For Al2GaInO6 (Cm) we search for the biaxial strain in the (010) plane that gives a minimum direct gap of 5.147 eV within 0.040 eV. Each run is a PBE0@PBE calculation in GPAW 26.7.0. Keep in mind that the geometries were taken from a PBEsol relaxation done beforehand. Calculations can be done at 0, +1.5, +3 and +4.5 %, and at no other setting.

A first calculation at 0 % yields 5.305 eV. With the first run at an end of the range and its value too high, there is just one side left to search. Next in line is +3 %, giving 4.875 eV. A linear estimate from the last two runs points to about +1.1 %. We run at the closest available setting, +1.5 %, and get 5.155 eV. This is within the tolerance, and the search is complete after three runs.